### Searching over the pressure to reach a target maximum zone-centre phonon frequency without LO shift for Cs2LiSbI6 (Fm-3m)

For Cs2LiSbI6 (Fm-3m), we looked for the pressure at which the maximum zone-centre phonon frequency without LO shift was 201 cm⁻¹, give or take 7 cm⁻¹. We ran PBEsol in VASP at one setting after another. We restricted ourselves to 0, 1.5, 3 and 6 GPa, because no calculations could be carried out at any other setting.

As a starting point we chose 1.5 GPa. The result was 251 cm⁻¹.

We were above the target and did not yet know the direction, so we tested 3 GPa. The result was 288 cm⁻¹.

The last two runs defined a straight line, which met the target at about -0.5 GPa. We chose 0 GPa as the nearest setting, and it gave 202 cm⁻¹.

This met the target of 201 cm⁻¹ within the tolerance, so we stopped.